Which of the films that contain sulfur has the wanted ionisation energy

I looked for a crystal among 13 films that contain sulfur with an ionisation energy of 5.49 eV within 0.08 eV, calculating one candidate at a time with LAK in VASP. Before these calculations, the structures were relaxed with r2SCAN, a different method. Below is the band gap of each candidate, taken from earlier calculations.

```
candidate       crystal structure    film  band gap (eV)
Cd2TeS(11-20)                 R3m   8.7 Å          1.903
Zn2BeTeS2(010)               Imm2   7.8 Å          2.056
CdHgSeS(11-20)               P3m1   8.5 Å          1.675
CuAgS(010)                   Cmcm  13.4 Å          0.671
ZnS(110)              zinc blende  11.6 Å          3.251
Mg3Se2S(10-10)              P-3m1  13.1 Å          1.153
SnSeS(110)                   Imma   5.3 Å          1.466
Pb3Se2S(11-20)              P-3m1   8.5 Å          1.579
Zn2BeS3(11-20)               P3m1   3.7 Å          4.030
Na3SbS4(001)                I-43m  17.8 Å          2.753
Cd4PbS5(010)                 C2/m   7.8 Å          1.296
BaCSNCl(010)               P2_1/m   4.6 Å          4.641
ZnHgS2(11-20)                 R3m   7.9 Å          1.922
```

The choice of candidates rests on earlier results for films that contain sulfur: those with a larger band gap mostly have a higher ionisation energy.

1. The first candidate is CdHgSeS(11-20), with an ionisation energy of 6.03 eV.
2. Above the target. Mg3Se2S(10-10) has a smaller band gap, 1.153 eV, and gives 4.70 eV.
3. A straight line through the last two results puts the target at a band gap of about 1.463 eV. Of those left, SnSeS(110) comes nearest (1.466 eV), and it gives 5.98 eV.
4. A linear estimate through the last two results puts the band gap at about 1.346 eV. The nearest remaining crystal, Cd4PbS5(010) at 1.296 eV, gives 5.28 eV.

No crystal was found. Given the results so far and the rule that set the order of the search, the window for the band gap is 1.296 eV to 1.466 eV. None of the remaining candidates lies in that window. The closest result: Cd4PbS5(010), with 5.28 eV.